Biaxial strain in the (100) plane required for a target in-plane stress of Ga2O3 (C2/m)

Target: an in-plane stress of 2.9 GPa for Ga2O3 (C2/m), within 0.6 GPa, set by biaxial strain in the (100) plane. Runs use PBEsol in the unnamed plane-wave code. Runs can be performed at -2.4, -1.2, +1.2 and +2.4 % and at no other setting.

The first run, at +2.4 %, gives 5.4 GPa. Because more stretching needs more tensile stress, a value that is too high calls for a move to +1.2 %. That setting gives 2.7 GPa. The target 2.9 GPa is met within the tolerance, which ends the search after two runs. Exactly 2.9 GPa lies at about +1.29 %, by interpolation between runs.